Crystals of space group I4_1/amd with a prescribed minimum optical phonon frequency

Among 9 crystals of space group I4_1/amd, the one sought has a minimum optical phonon frequency of 68.19 cm⁻¹, allowing 2.00 cm⁻¹. Its minimum optical phonon frequency is obtained candidate by candidate with PBE in the unnamed plane-wave code. From earlier calculations, the mean nearest-neighbour distance of every candidate is already known:

```
candidate	mean nearest-neighbour distance (Å)
CaMnO2	2.29
LuVO4	1.81
ScPO4	1.66
NaGdO2	2.34
Mn2AlO4	1.87
HfSiO4	1.72
HfTiO4	1.86
CaMnS2	2.67
TiO2	1.95
```

Among crystals of space group I4_1/amd, a larger mean nearest-neighbour distance has mostly gone with a lower minimum optical phonon frequency in earlier results, and the search uses this to choose. The first candidate is NaGdO2, with a minimum optical phonon frequency of 71.20 cm⁻¹. With the result too high, CaMnS2 is chosen for its larger mean nearest-neighbour distance of 2.67 Å. It returns 66.80 cm⁻¹. This is the crystal the search was looking for, found after two runs.